## Which of the crystals that contain niobium has the desired mean nearest-neighbour distance

Which of 13 crystals that contain niobium has a mean nearest-neighbour distance of 2.785 Å, within 0.030 Å? To answer this, revPBE calculations are run in SIESTA 5.4.2 on one candidate after another.

For all candidates the mean atomic mass is available in advance, as shown below.

| candidate | mean atomic mass (u) |
|---|---|
| Ta3Nb2C5 (R3m) | 79 |
| Ta2NbN3 (P-6) | 83 |
| Nb2SiN (P4/mmm) | 57 |
| ZrTi2NbN4 (P4mm) | 42 |
| NbCr3N4 (P4/mmm) | 38 |
| Zr2Nb2WC5 (R-3m) | 61 |
| HfNb2O6 (C222) | 51 |
| NbMo2 (CdI2 type) | 95 |
| NbN (rock salt) | 53 |
| Ca2NbBiO6 (P4/mmm) | 48 |
| TaNbN2 (P3m1) | 75 |
| NbMo (Cmmm) | 94 |
| NbTl3Se4 (I-43m) | 128 |

The choice was guided by a trend seen in earlier results for crystals that contain niobium, namely that a higher mean atomic mass mostly comes with a larger mean nearest-neighbour distance. Starting with Ta3Nb2C5, the calculated mean nearest-neighbour distance is 2.120 Å. With the result too low, NbTl3Se4 is chosen next for its higher mean atomic mass of 128 u. It gives 2.775 Å. With this result the search is complete: this crystal is the one that was looked for, and it took two runs to find it.